Biaxial strain in the (0001) plane as a control on the mean nearest-neighbour distance of CaZn2As2 (P-3m1)

This search targets a mean nearest-neighbour distance of 2.60 Å, within 0.01 Å, for CaZn2As2 (P-3m1). The variable is the biaxial strain in the (0001) plane, and PBEsol calculations in VASP supply each value. Runs are available at -3, -2, -1 and 0 % and at no other settings.

The first run, at -1 %, gives 2.58 Å.

The value so far is too low. Since stretching a crystal usually moves its atoms apart, the search moves to 0 %, which gives 2.60 Å. This meets the target of 2.60 Å within the tolerance, so no further runs are needed.